**The transverse strain of LaPdRuSn2 (I-4m2) and the strain along [001] under uniaxial stress that delivers it**

We set out to find which strain along [001] under uniaxial stress gives LaPdRuSn2 (I-4m2) a transverse strain of 0.8 %, within 0.1 %, by calculating with PBE in VASP 6.6.1. Only certain settings are open to the calculations here, namely -1.6, -0.8, +0.8 and +1.6 %.

Starting at −0.8 %, we obtain 0.4 %. Because a crystal that is stretched in one direction usually shrinks across it, a value that is too low points towards −1.6 %. Running that setting yields 0.8 %. The result is within the tolerance, so the search finishes after two runs.